# Locating a wanted net spin moment per atom among crystals of three elements

This section searches 12 crystals of three elements for one whose net spin moment per atom is 0.98 μB, within 0.08 μB. Each candidate is calculated in turn with PBEsol in GPAW.

The table below collects the mean nearest-neighbour distance of the candidates, as found in earlier calculations.

| candidate | mean nearest-neighbour distance (Å) |
|---|---|
| Fe6PdPt (P4/mmm) | 2.6016 |
| HfMn6Sn6 (P6/mmm) | 2.6989 |
| Co2PdPt (Pmmm) | 2.6215 |
| CsVO2 (P4/mmm) | 2.4702 |
| Co2NiSn (Heusler) | 2.5332 |
| MnFeB8 (P2/m) | 1.7640 |
| HfVO4 (Pmc2_1) | 1.8690 |
| RbFeS2 (C2/c) | 2.4282 |
| Co2SiGe (P2_1/m) | 2.2856 |
| FeMoB (P-62m) | 2.2209 |
| MnFeCo2 (P4/mmm) | 2.4423 |
| ZrMnCu2 (P4mm) | 2.6062 |

The search is guided by earlier results for crystals of three elements, in which those with a larger mean nearest-neighbour distance mostly also have a larger net spin moment per atom. For the first candidate, HfVO4, the calculated net spin moment per atom is 0.17 μB. With the value too low, a candidate with a larger mean nearest-neighbour distance follows. FeMoB, whose mean nearest-neighbour distance is 2.2209 Å, gives 0.41 μB. The result lies below the target. The next candidate therefore has a larger mean nearest-neighbour distance: CsVO2, at 2.4702 Å, which gives 0.65 μB. This is below the target, and ZrMnCu2 is chosen next for its larger mean nearest-neighbour distance of 2.6062 Å. It yields 0.80 μB. This is too low, so a crystal with a larger mean nearest-neighbour distance is next: HfMn6Sn6, whose mean nearest-neighbour distance is 2.6989 Å. It gives 0.97 μB. With this, the search has found the crystal it was looking for after five runs.